Which of 17 crystals of space group P4/mmm that contain palladium has a density of states near the Fermi level of 0.333 states/eV per atom, within 0.050 states/eV per atom? The density of states near the Fermi level is calculated with PBEsol in VASP 6.6.1, one candidate at a time. For each candidate, the volume per atom comes from earlier calculations. They are listed below.

```
candidate    volume per atom (Å³)
FeNiPdPt                    13.05
In4AuPd                     22.30
CdPdO2                      12.23
FeNi2Pd                     11.79
FeNi5PdRe                   11.58
Ni6PdPt                     11.60
Co3PdPt2                    12.84
Ga2PdPt                     14.57
Fe5Co2Ni2Pd                 11.46
Pd2SiGe                     14.76
TaPd                        15.76
ZrVPd2Si4                   14.22
Ni5Pd2Pt                    12.14
Co5Pd                       11.16
PdRu                        13.89
Ti2ZnPd                     15.10
FePd6Pt                     14.31
```

For crystals of space group P4/mmm that contain palladium, the volume per atom and the density of states near the Fermi level tend to move in opposite directions. Earlier results show that a larger volume per atom mostly means a lower density of states near the Fermi level. The search follows that hint. First up is Pd2SiGe, with a result of 0.480 states/eV per atom. The result is too high. The next pick is TaPd, with a larger volume per atom of 15.76 Å³. It returns 0.741 states/eV per atom. Against expectation, the result for TaPd drifts away from the target. So the volume per atom is only part of the picture. The search carries on. We are above the target. Next is In4AuPd, with a larger volume per atom of 22.30 Å³. Its result is 0.330 states/eV per atom. The result falls within the tolerance. This is the crystal the search set out to find.